# Picking from crystals that contain carbon the crystal closest to a target minimum direct gap

We look among 16 crystals that contain carbon for one whose minimum direct gap is 1.0 eV, to within 0.2 eV. Each candidate is calculated separately with PBEsol+D3(BJ) in GPAW. All structures were first relaxed with PBEsol. The calculations here then started from them. Each candidate with its mean atomic mass, which we already have:

| candidate | structure | mean atomic mass (u) |
|---|---|---|
| Si2CO6 | C222 | 18.2 |
| SiC | P6_3mc | 20.0 |
| HgSe2C2 | Pc | 76.5 |
| SiC2N4 | Pn-3m | 15.4 |
| SiC | zinc blende | 20.0 |
| CdCO3 | R-3c | 34.5 |
| SiC | P3m1 | 20.0 |
| Si3SnC4 | P3m1 | 31.4 |
| SiGe5Sn3C9 | P31m | 47.5 |
| LiC | Immm | 9.5 |
| Mg3TeC | Pm-3m | 42.5 |
| Be2C | antifluorite | 10.0 |
| MgSiSeC | R3m | 35.8 |
| Si2PbC3 | P6_3mc | 49.9 |
| BaCSNCl | P2_1/m | 46.2 |
| Si2CO6 | C2 | 18.2 |

Earlier results for crystals that contain carbon show that those with a higher mean atomic mass mostly have a smaller minimum direct gap. That guides the choice here.

Starting with Be2C, we get a minimum direct gap of 4.2 eV.

Above target. Next is Mg3TeC, with a higher mean atomic mass of 42.5 u. Result: 0.9 eV.

This crystal meets the condition, and the search ends here.